Target: a mean nearest-neighbour distance of 2.37 Å, within 0.03 Å, for one of 10 crystals that contain nitrogen. Calculations are done one at a time with rev-vdW-DF2 in Quantum ESPRESSO 7.5. The mean atomic mass, already known, is listed for each candidate:

```
candidate         mean atomic mass (u)
ZrN (rock salt)                   52.6
AlGa2SbN2 (P3m1)                  52.7
YAlB2N4 (P3m1)                    24.2
InB2N3 (R-3c)                     29.7
In2PN (P-3m1)                     68.7
Al2GaB3N6 (P3m1)                  20.0
NiBN2 (P-6m2)                     24.4
BaCSNCl (P2_1/m)                  46.2
Al2B2AsN3 (Pmm2)                  24.1
GaBAsN (Amm2)                     42.4
```

Among crystals that contain nitrogen, a higher mean atomic mass mostly goes with a larger mean nearest-neighbour distance, according to earlier results. The choice follows this.

The first calculation, for YAlB2N4, gives 1.75 Å. To bring the value up, AlGa2SbN2 is chosen (mean atomic mass 52.7 u, higher). Result: 2.08 Å. The result is below target. Next comes In2PN, whose mean atomic mass is higher at 68.7 u, and it gives 2.51 Å. Closest so far: In2PN, at 2.51 Å. The search rule and the results point to a mean atomic mass from 52.7 u to 68.7 u for the wanted crystal, and no untried candidate has one in that range. Search closed after three runs with no crystal found.